For GaInP2 (P3m1), the strain normal to the plane should reach 0.703 %, within 0.070 %. The biaxial strain in the (0001) plane needed is found with PBEsol in VASP. The choice is limited to -1.5, -0.75, +0.75 and +1.5 %, since runs are possible only there.

At -0.75 %, the first run gives 0.352 %. So far the result is too low, and a crystal that is stretched in a plane usually gets thinner across it. The search therefore continues with -1.5 %, giving 0.712 %.

This is within the tolerance, so the search ends after two runs. Interpolating between the runs gives about -1.481 % for exactly 0.703 %.